## Searching among crystals of space group Pmm2 that contain silver for a chosen maximum zone-centre phonon frequency without LO shift

The task is to find which of 14 crystals of space group Pmm2 that contain silver has a maximum zone-centre phonon frequency without LO shift of 222.87 cm⁻¹, give or take 3.00 cm⁻¹. Each candidate is calculated in turn with PET-OMat-S, using UPET. Here is the mean nearest-neighbour distance for each candidate, as found in earlier calculations.

```
candidate    mean nearest-neighbour distance (Å)
NiCu2Ag3Sn2                               2.7325
Zn3Ag3Pb2                                 2.8290
Zn3Ag3Ge2                                 2.7965
CoCu4Ag3                                  2.6327
Ni3Cu2AgSn2                               2.6388
Sc2ZrNbAg4                                2.9264
NiAg5Sn2                                  2.8260
Zr3Cd2Ag3                                 2.9998
Cu5AgPtRu                                 2.5721
Cu3Ag3GeSn                                2.7134
Ni3Cu2AgGe2                               2.5267
AgIrWMo                                   2.7786
In3Cu2Ag2Sn                               2.7257
NbAgIrMo                                  2.8130
```

The choice of candidates is guided by what earlier results show for crystals of space group Pmm2 that contain silver: a larger mean nearest-neighbour distance usually comes with a lower maximum zone-centre phonon frequency without LO shift.

The first candidate is Ni3Cu2AgGe2, whose maximum zone-centre phonon frequency without LO shift comes out at 254.53 cm⁻¹.

The result is above the target. Turning to a crystal with a larger mean nearest-neighbour distance, we pick Ni3Cu2AgSn2 (2.6388 Å) and get 226.71 cm⁻¹.

Too high, so we move to a larger mean nearest-neighbour distance. The choice is Cu3Ag3GeSn, whose mean nearest-neighbour distance is 2.7134 Å, and its result is 184.06 cm⁻¹.

So the search ends without finding the crystal it was looking for. Taken together, the earlier results and the search rule narrow the mean nearest-neighbour distance down to between 2.6388 Å and 2.7134 Å, a window that none of the remaining candidates enters. The nearest approach to the target of 222.87 cm⁻¹ was made by Ni3Cu2AgSn2, with 226.71 cm⁻¹.